## Locating a chosen formation energy within crystals that contain titanium

Which of 13 crystals that contain titanium has a formation energy of -1.11 eV/atom, within 0.10 eV/atom? To answer this, I calculated the formation energy of one candidate after another with r2SCAN in VASP 6.6.1. Earlier calculations provide the mean nearest-neighbour distance for each candidate, as listed in the following table.

```
candidate            mean nearest-neighbour distance (Å)
MgHfTiO5 (Amm2)                                    1.953
TiVSiGe (Pmmm)                                     2.533
NaZrTiBiO6 (Cm)                                    1.972
Ti3TaSi4 (Pmmm)                                    2.596
Sr3Ti2RuO9 (P4/mmm)                                2.114
Ti3TaC4 (Pm-3m)                                    2.185
Ti4Al2CN (P-3m1)                                   2.278
ZrTi2MoC4 (C2/m)                                   2.178
TiCoSi4 (Amm2)                                     2.421
Ba3Zr2TiO9 (P4/mmm)                                2.210
HfTi5N6 (C2/m)                                     2.105
TiCr3N2 (Imm2)                                     1.976
TiTaNb2O8 (Pmmm)                                   2.001
```

To choose among the candidates, I relied on earlier results for crystals that contain titanium: in these, the formation energy is mostly higher where the mean nearest-neighbour distance is larger.

For the first candidate, Ba3Zr2TiO9, the calculation gives -3.57 eV/atom. Because this is too low, I picked Ti3TaSi4 next, with a larger mean nearest-neighbour distance (2.596 Å). The calculation yields -0.45 eV/atom. The last two results, joined by a straight line, point to a mean nearest-neighbour distance of about 2.514 Å. Among those left, TiVSiGe is closest, at 2.533 Å. It yields -0.35 eV/atom. Contrary to expectation, TiVSiGe ends up further from the target, a reminder that the mean nearest-neighbour distance is not all that counts. I continued from this point. To bring the result down, I turned to TiCoSi4, which has a smaller mean nearest-neighbour distance of 2.421 Å. Its result is -0.19 eV/atom. The result of TiCoSi4 departs from the expected trend and moves away from the target, so more than the mean nearest-neighbour distance is involved. The search went on. To bring the result down, I turned to Ti4Al2CN, which has a smaller mean nearest-neighbour distance of 2.278 Å. Its result is -1.06 eV/atom. The search therefore ends here, with this crystal as the one sought.